Matching a required band gap within crystals that contain fluorine

Among 8 crystals that contain fluorine, one with a band gap of 1.67 eV, within 0.20 eV, is sought. Calculations use AM05 in Quantum ESPRESSO 7.5, one candidate per run. Before these calculations, all structures had been relaxed with PBE.

The mean atomic mass of each candidate is already known and is listed below.

```
candidate          mean atomic mass (u)
ZnCdPt2F12 (P-1)                     50
LaF3 (Pnma)                          49
Rb2ZrF6 (P-3m1)                      42
ScF3 (Pnma)                          25
ZnHgPt2F12 (P-1)                     55
YF3 (Pnma)                           36
Ru2Pb2N3F3 (Fmm2)                    72
Rb2HfF6 (P-3m1)                      51
```

Guide for crystals that contain fluorine: a higher mean atomic mass mostly means a smaller band gap, according to earlier results.

1. Starting with Ru2Pb2N3F3, the calculated band gap is 0.00 eV.
2. The result is below the target, so the next candidate has a lower mean atomic mass: Rb2HfF6, at 51 u. It gives 7.13 eV.
3. To bring the value down, a crystal with a higher mean atomic mass is taken: ZnHgPt2F12, at 55 u. Its result is 1.63 eV.

This crystal is the one sought. The search is complete.